For H9C14NO (P2_1/c), the pressure yielding a band gap of 0.88 eV to within 0.02 eV is sought. Non-SCC DFTB+LJ calculations with DFTB+ 25.1 are used for this purpose. The crystal structures had been relaxed beforehand with r2SCAN+D3(BJ). The search was confined to the discrete settings 0, 1.5, 3, 4.5 and 6 GPa.

An initial run at 0 GPa yields 1.14 eV.

The value from the first run at an extreme setting was found to be too high, which left settings on one side only. 1.5 GPa was taken next and gave 1.05 eV.

From a straight line through the two most recent results, the target is expected at about 4.3 GPa. At 4.5 GPa, the nearest available setting, 0.88 eV is obtained.

The target of 0.88 eV is thus met within the tolerance, and no further runs were required.